Among 11 crystals that contain selenium, we calculate the band gap of one candidate at a time with PW91 in ABINIT, looking for one within 0.10 eV of 0.45 eV. Before these calculations, the structures had been relaxed with PBE. The table below gives the mean atomic mass, which is known for all candidates:

\begin{tabular}{lr}
\hline
candidate & mean atomic mass (u) \\
\hline
NaBiTeSe (P3m1) & 109.6 \\
Cs2TeSe2 (Cmc2\_1) & 110.3 \\
YbTlSeS (R3m) & 122.1 \\
Ca2WSeO8 (I-4) & 39.2 \\
RbLuSe2 (R-3m) & 104.6 \\
CaSeO4 (I4\_1/a) & 30.5 \\
ZnCdHgSe3 (P3m1) & 102.5 \\
Cd3TeSeS (Imm2) & 96.0 \\
Mg2Zn3Se5 (R3m) & 64.0 \\
Cd5Te3Se2 (I-4m2) & 110.3 \\
LuTlSeS (R3m) & 122.6 \\
\hline
\end{tabular}

The choice is guided by a pattern seen earlier in crystals that contain selenium. Those whose mean atomic mass is higher mostly have a smaller band gap.

The first candidate is ZnCdHgSe3, with a band gap of 0.00 eV. Since the value falls short, we look for a lower mean atomic mass and choose Cd3TeSeS, with 96.0 u. Its result is 0.40 eV. That matches the target of 0.45 eV, so this crystal is the one the search was after.